This memo tracks a search on ZnSe (zinc blende). The biaxial strain in the (001) plane is varied until the strain normal to the plane is 1.24 % within 0.20 %. All runs use PET-OMat-S+D3(BJ) in UPET 0.3.1. The calculations cover -2, -1, +1 and +2 %. No other settings are available.

Start at +2 %. Result: -2.49 %. Current result: too low. From physics, a crystal that is stretched in a plane usually gets thinner across it. So the search moves to +1 %. Result: -1.23 %. A straight line through the last two runs reaches the target at about -1.0 %. The nearest available setting is -1 %. It gives 1.19 %. That meets the target of 1.24 % within the tolerance. No further runs are needed.